The thickness of a film with (100) faces at which SiO2 (rutile) attains a prescribed mean nearest-neighbour distance

For SiO2 (rutile), the thickness of a film with (100) faces is to be found at which the mean nearest-neighbour distance equals 1.760 Å within 0.001 Å. To this end, a series of calculations is performed in SevenNet with SevenNet-l3i5. Runs were possible at 6.3, 10.6, 14.8 and 19 Å only, and the discussion below is confined to these settings.

As a starting point, the calculation at 14.8 Å gives 1.756 Å. The result is too low. Since one run alone does not indicate the direction in which to proceed, a further calculation follows at 19 Å, which yields 1.760 Å. The deviation from the target is within the tolerance. The search is accordingly complete after two runs.